This search looks among 11 crystals that contain silver for one with a Fermi velocity of 2.236 ×10⁵ m/s, within 0.400 ×10⁵ m/s. Candidates are calculated one by one with WC in GPAW. Earlier calculations give the volume per atom of each candidate. The table lists these values.

\begin{tabular}{lr}
\hline
candidate & volume per atom (Å³) \\
\hline
AlCuAgPt (Pmmm) & 14.3 \\
CuAgSb2 (P-3m1) & 21.0 \\
MgAg (CsCl type) & 17.8 \\
NiAg (P4/mmm) & 13.6 \\
CuAgSn2 (P-3m1) & 20.4 \\
Ag3Pd (P-6m2) & 16.2 \\
AgF (CsCl type) & 12.9 \\
LiInAg2 (Heusler) & 17.3 \\
Ag3Pt (Cu3Au type) & 16.2 \\
FeAg (P4/mmm) & 14.3 \\
In2CuAg (P-3m1) & 20.2 \\
\hline
\end{tabular}

We choose candidates using a trend in earlier results for crystals that contain silver. In these, the Fermi velocity is mostly higher when the volume per atom is larger.

First, MgAg is calculated. The result is 12.671 ×10⁵ m/s. This is too high, so the next candidate has a smaller volume per atom: AgF, with 12.9 Å³. It gives 1.936 ×10⁵ m/s. This is the crystal we were looking for. No more candidates are needed.